The task is to find, among 12 crystals that contain gallium, a crystal whose effective hole mass lies within 0.040 mₑ of 1.141 mₑ. Candidates are calculated one after the other with rSCAN in GPAW 26.7.0. The following table lists the band gap of each candidate, taken from earlier calculations.

```
candidate          structure  band gap (eV)
ZnGaInTe4                I-4            1.4
AlGa3P4                 Amm2            1.9
YGaO3       cubic perovskite            3.2
YAl2GaN4                P3m1            2.7
Al2Ga2AsP3                Pm            1.6
AlGa2InP4                 Pm            1.6
ScAl2GaN4               P3m1            3.4
AlGaAsP                 Pmm2            1.6
YGaO3                   R-3c            4.7
GaAuS2                 I-42d            0.3
YGaO3               P6_3/mmc            3.1
Al5GaAs6                Pmm2            1.8
```

Among crystals that contain gallium, a larger band gap has mostly gone with a larger effective hole mass in earlier results, and the search uses this as a guide.

GaAuS2 is calculated first. Its effective hole mass is 0.195 mₑ.

With the value too low, a candidate with a larger band gap follows. YGaO3 (cubic perovskite), whose band gap is 3.2 eV, gives 0.797 mₑ.

This is too low, so a crystal with a larger band gap is next: YGaO3 (R-3c), whose band gap is 4.7 eV. It gives 1.167 mₑ.

With this, the search has found the crystal it was looking for after three runs.